In this example we ask at which biaxial strain in the (0001) plane the volume per atom of FeCoSi (P-3m1) reaches 11.270 Å³, within 0.030 Å³. We answer the question with calculations using PET-OMat-S in UPET 0.3.1. In the present case, a calculation can be run at -1.2, 0, +1.2 and +2.4 % only.

The first run, at 0 %, gives 10.887 Å³.

The value so far is too low. We know that stretching a crystal usually gives it more volume, so the next setting to try is +2.4 %. It gives 11.269 Å³.

Since this value is close enough to the target of 11.270 Å³, the search is complete. It took two runs.